Among 13 crystals of space group Pm, which one has a Young's modulus of 37.3 GPa, within 6.0 GPa? PET-OMat-S calculations in UPET are run for one candidate at a time. The table below gives the volume per atom of every candidate. These values come from earlier calculations.

```
candidate      volume per atom (Å³)
Cu3Ag7Pd2Sn4                   17.7
Al5GaSb3As2P                   26.2
Cd5Te3SeS                      32.9
Ti2Co3PtSi2                    13.1
Zr4Pd3PtSiGe3                  17.2
ZnAl2FeNi2                     11.9
Mn3WAs2P2                      14.0
HfW2MoN4                       10.6
Zr4AsP7                        17.2
Ni3RuSi2Ge2                    13.3
Ni2SiGe                        12.4
Sc2AlGa4InAs8                  25.9
TaSi3Ge2C2                     14.6
```

For crystals of space group Pm, earlier results indicate that the Young's modulus is mostly lower where the volume per atom is larger. The search uses this to decide which candidate to try. First candidate: Ti2Co3PtSi2, with 110.2 GPa. The result is above the target. Cu3Ag7Pd2Sn4 has a larger volume per atom (17.7 Å³) and is tried next. It gives 57.1 GPa. That is too high. So the next candidate has a larger volume per atom: Sc2AlGa4InAs8, with 25.9 Å³. It gives 54.5 GPa. Too high, so the search moves to a larger volume per atom. Al5GaSb3As2P has 26.2 Å³ and gives 83.2 GPa. The result for Al5GaSb3As2P moved away from the target, against the rule of thumb. So the volume per atom is not all that counts. The search goes on. To bring the result down, Cd5Te3SeS is calculated next, with a larger volume per atom of 32.9 Å³. It gives 37.6 GPa. That matches 37.3 GPa. Search done after five runs.